The aim is to find, among 9 crystals that contain antimony, one with a volume per atom of 20.521 Å³, within 0.400 Å³. Candidates are calculated one by one with PBE+D3(BJ) in CP2K. Known mean atomic masses of the candidates:

```
candidate	mean atomic mass (u)
SbBr3 (C2/m)	90.4
Al4SbPS3 (P-6m2)	39.6
Na3SbSe4 (I-43m)	63.3
Li2CuHgSb2 (P3m1)	86.9
AgAu2Sb (P-6m2)	155.9
Bi2Sb2P3I3 (Cm)	113.5
CaCdSb (P-62m)	91.4
AlBSbN (R3m)	43.4
GaInSbN (P3m1)	80.1
```

For crystals that contain antimony, earlier results show mean atomic mass and volume per atom mostly rising together. A higher mean atomic mass therefore points to a larger volume per atom.

The first run, on GaInSbN, yields 22.030 Å³. The value exceeds the target, which points to a lower mean atomic mass. Na3SbSe4, with 63.3 u, gives 25.367 Å³. Contrary to the rule, the result for Na3SbSe4 is further from the target. Other factors besides the mean atomic mass play a part, and the search proceeds. Since the result lies above the target, Al4SbPS3 comes next, with a lower mean atomic mass of 39.6 u. Its value is 20.438 Å³. This crystal fits the target, and no further candidates are needed.